Candidates from 9 crystals of space group Cmmm that contain nitrogen are calculated one by one with PBE in VASP until one has a net spin moment per atom of 1.050 μB within 0.060 μB. Values of mean nearest-neighbour distance for all candidates, taken from earlier calculations, are as follows.

| candidate | mean nearest-neighbour distance (Å) |
|---|---|
| Mn2Zn2N | 2.149 |
| Mn2Co2N | 1.908 |
| Mn2Cd2N | 2.226 |
| Mn2Ni2N | 1.932 |
| ZrCr3N4 | 2.105 |
| HfCrN | 2.050 |
| ZrHfCr2N4 | 2.190 |
| Mn2Fe2N | 1.904 |
| VBrN | 2.124 |

Previous results for crystals of space group Cmmm that contain nitrogen link a larger mean nearest-neighbour distance mostly to a smaller net spin moment per atom, and the choice is based on this.

The first candidate, Mn2Co2N, gives 1.406 μB. This is too high, so a crystal with a larger mean nearest-neighbour distance follows: Mn2Ni2N (1.932 Å), which gives 1.241 μB. A larger mean nearest-neighbour distance should lower the result, so ZrCr3N4 (2.105 Å) is calculated next, giving 1.025 μB. This result is within tolerance of the target, so this is the crystal sought.